Calculations with MACE-MPA-0 in MACE 0.3.16 are used to locate the biaxial strain in the (001) plane at which the volume per atom of Nb3W2 (Fmmm) reaches 17.58 Å³ to within 0.02 Å³. Runs are limited to -1, 0, +1 and +2 %, and no intermediate settings are available.

We begin at 0 %, which gives 17.34 Å³.

So far the value is too low. It is known that stretching a crystal usually gives it more volume. The search therefore moves to +1 %, which gives 17.46 Å³.

A straight line through the last two runs reaches the target at about +2.0 %. The nearest available setting is +2 %, which gives 17.57 Å³.

This lies within the tolerance, and the search is complete after three runs in total.